**Finding a crystal with a given electron affinity among films that contain oxygen**

It was to be found which of 9 films that contain oxygen reaches an electron affinity of 2.9 eV, within 0.1 eV. For this, the candidates were calculated one at a time with PBE, using CP2K 2026.2. The table below gives the mean nearest-neighbour distance for each candidate, as obtained in earlier calculations.

```
candidate	crystal structure	film	mean nearest-neighbour distance (Å)
LaAgO2(11-20)	R-3m	5.8 Å	2.124
Ba2PbO4(001)	I4/mmm	20.1 Å	2.347
SrCa2O3(001)	–	14 Å, Sr at the surface	2.389
SnO2(110)	I-42d	10.3 Å	1.991
LaTi2TaO8(100)	I-4m2	3.5 Å	1.851
SiO2(110)	rutile	15.0 Å	1.751
CaWO4(001)	I4_1/a	5.8 Å	1.881
CaTiTeO2(11-20)	P3m1	7.3 Å	2.111
Nb2O5(010)	Pmmn	12.9 Å	1.866
```

Earlier results for films that contain oxygen show that those with a larger mean nearest-neighbour distance mostly have a smaller electron affinity, and this was used to guide the choice of candidates.

The first calculation was done for SnO2(110) and gave an electron affinity of 6.3 eV. Too high a result was obtained, and the next candidate, SrCa2O3(001), was picked for its larger mean nearest-neighbour distance of 2.389 Å. Its result is 0.5 eV. Too low, so the search moved to a smaller mean nearest-neighbour distance, choosing CaTiTeO2(11-20) at 2.111 Å. It gave 2.9 eV. The target of 2.9 eV is met within the tolerance, so this crystal is the one that was sought.